**Crystals that contain aluminium with a prescribed volume per atom**

Search among 11 crystals that contain aluminium for a volume per atom of 18.090 Å³, within 0.500 Å³. Each candidate is calculated separately with PBEsol, using VASP 6.6.1. For each candidate, the mean atomic mass is already available:

```json
[
  {"candidate": "Al5Co", "structure": "I4/mcm", "mean atomic mass (u)": 32},
  {"candidate": "Al2GaSbP2", "structure": "P3m1", "mean atomic mass (u)": 51},
  {"candidate": "CsRbAl2As2O7", "structure": "Imm2", "mean atomic mass (u)": 41},
  {"candidate": "TiAlCoPt", "structure": "Pmmm", "mean atomic mass (u)": 82},
  {"candidate": "AlCuCl4", "structure": "P-42c", "mean atomic mass (u)": 39},
  {"candidate": "AlCuSn", "structure": "Fmmm", "mean atomic mass (u)": 70},
  {"candidate": "YSc3Al2N6", "structure": "C2/m", "mean atomic mass (u)": 30},
  {"candidate": "Al2InBSb2As2", "structure": "Amm2", "mean atomic mass (u)": 72},
  {"candidate": "HfNbAl6", "structure": "Cmmm", "mean atomic mass (u)": 54},
  {"candidate": "Sc2AlGaSb4", "structure": "P3m1", "mean atomic mass (u)": 84},
  {"candidate": "AlB6Sb3N4", "structure": "Cm", "mean atomic mass (u)": 37}
]
```

In earlier results for crystals that contain aluminium, the mean atomic mass and the volume per atom mostly rise together: a higher mean atomic mass, a larger volume per atom. This trend guides the search among the candidates.

Sc2AlGaSb4 is calculated first and gives 32.043 Å³.

Since the value exceeds the target, we move to a lower mean atomic mass and take CsRbAl2As2O7, whose mean atomic mass is 41 u. The result is 18.247 Å³.

This is the crystal that was looked for. The search took two runs.